Calculations with PBE in GPAW 26.7.0 are used to find the thickness of a film with (010) faces at which the density of states near the Fermi level of FeNiB2 (Amm2) equals 0.644 states/eV per atom to within 0.010 states/eV per atom. Only the settings 4.4, 5.8, 7.3 and 8.7 Å were available for the runs.

The first run, at 8.7 Å, gives 0.517 states/eV per atom. Because the opening run already used the outermost setting and came out too low, the search could move in one direction only. The next run used 7.3 Å, with the result 0.552 states/eV per atom. The direction was right but the step too small, so the run continues further at 4.4 Å, which yields 0.748 states/eV per atom. Between 4.4 Å and 7.3 Å the target must be reached, so a run is made at 5.8 Å, giving 0.640 states/eV per atom. The tolerance is satisfied at this point, which concludes the search.